**Search among bismuth-doped crystals for a specified maximum gap near the Fermi level**

This section searches 9 bismuth-doped crystals for one with a maximum gap near the Fermi level of 1.420 eV within 0.040 eV. Each candidate's maximum gap near the Fermi level is calculated in turn with r2SCAN, using VASP 6.6.1. The candidates and their change in volume per atom, as obtained in earlier calculations, are tabulated below.

```
candidate	crystal structure	defect	change in volume (%)
K2S	antifluorite	Bi-doped, cell of 24 atoms	5.469
HfSn3S8	R-3m	Bi-doped, cell of 24 atoms	2.166
BaAg2SnS4	I222	Bi-doped, cell of 32 atoms	0.424
HgZnTe2	I-42d	Bi-doped, cell of 32 atoms	0.351
Hf3SnO8	Immm	Bi-doped, cell of 24 atoms	2.775
NaAlTeS	Pmm2	Bi-doped, cell of 32 atoms	0.438
CaSiO3	cubic perovskite	Bi-doped, cell of 40 atoms	9.099
Si7Ge	Amm2	Bi-doped, cell of 32 atoms	1.843
MgHfIn2O6	P-3m1	Bi-doped, cell of 40 atoms	2.956
```

Earlier results for bismuth-doped crystals show that those with a larger change in volume per atom mostly have a larger maximum gap near the Fermi level, and this guides the choice of candidates.

The search starts with Bi-doped HgZnTe2, which gives 0.305 eV.

Since the result is below the target, Bi-doped MgHfIn2O6 is chosen next for its larger change in volume per atom of 2.956 %. Its result is 1.034 eV.

The result lies below the target. The next choice, Bi-doped K2S, has a larger change in volume per atom of 5.469 % and gives 1.392 eV.

This is the crystal that was sought, and the search ends here.